# HfTaPd2Si4 (Pm): adjusting biaxial strain in the (100) plane to reach a chosen density

We look for the biaxial strain in the (100) plane that gives HfTaPd2Si4 (Pm) a density of 8.732 g/cm³, to within 0.010 g/cm³, using PBE in CP2K 2026.2. We can run the calculations only at -1, 0, +1 and +2 %.

We start at 0 % and get 8.831 g/cm³. The value so far is too high. Since stretching a crystal usually lowers its density, the next run moves to +1 %, which gives 8.732 g/cm³. The value is close enough to 8.732 g/cm³, so the search closes after two runs.